## Worked example: the isotropic strain at which HgTe (zinc blende) reaches a given shortest interatomic distance

We wish to know the isotropic strain at which the shortest interatomic distance of HgTe (zinc blende) comes to 2.742 Å, give or take 0.003 Å. Calculations with PBEsol, carried out in the unnamed code, will settle the question. The settings at which a run can be made are -3, -2.5, -2, -1.5, -1, -0.5, 0, +0.5, +1, +1.5, +2.5 and +3 %, and none besides.

A first calculation at +1.5 % yields 2.861 Å. As the current value is too high and stretching the lattice lengthens the bonds, the search moves to −0.5 %. This gives 2.805 Å. Not far enough yet, although the direction is right. A run further on, at −1 %, returns 2.791 Å. The last step went the right way but not far enough, so we go further, to −1.5 %. This gives 2.777 Å. We moved in the right direction but fell short, and the next run is therefore at −2.5 %. It yields 2.748 Å. The direction was correct but the distance too small, so −3 % comes next, giving 2.734 Å. The neighbouring settings −3 % and −2.5 % give results on either side of the target of 2.742 Å, and neither is within the tolerance. Of the two, −2.5 % comes closer, with 2.748 Å. If the result varied linearly between them, the target would be reached at about −2.71 %.

Collecting the runs together in the order in which they were made gives the following table.

| strain (%) | shortest distance (Å) |
|---|---|
| 1.5 | 2.861 |
| −0.5 | 2.805 |
| −1 | 2.791 |
| −1.5 | 2.777 |
| −2.5 | 2.748 |
| −3 | 2.734 |